At which strain along [0001] under uniaxial stress does the transverse strain of B2SbAs (R3m) come to −0.60 %, within 0.06 %? This is answered with calculations using MACE-MPA-0+D3(BJ) in MACE 0.3.16. At settings other than -2, -1, +1 and +2 %, no runs could be done.

A first run at −1 % results in 0.31 %. Up to this point the value was too high. It is known that a crystal that is stretched in one direction usually shrinks across it, so the search moved to +1 % and obtained −0.32 %. A linear estimate from the last two runs puts the target at about +1.9 %, so the next run is at +2 %, the nearest setting available. It gives −0.63 %. The result lies close enough to −0.60 % to count as a match, and the search stopped here.